The question is at what strain along [001] under uniaxial stress the mean nearest-neighbour distance of RbKNb2O6 (P4/mmm) equals 2.193 Å, give or take 0.001 Å. Each run is a SevenNet-l3i5 calculation in SevenNet. Keep in mind that runs are restricted to -1.6, -0.8, 0, +0.8 and +1.6 %.

The search begins at 0 %, with a result of 2.206 Å.

We are too high at the moment. Since stretching a crystal usually moves its atoms apart, -1.6 % is the sensible next step. It comes out at 2.193 Å. That matches 2.193 Å within the tolerance, so no more runs are needed.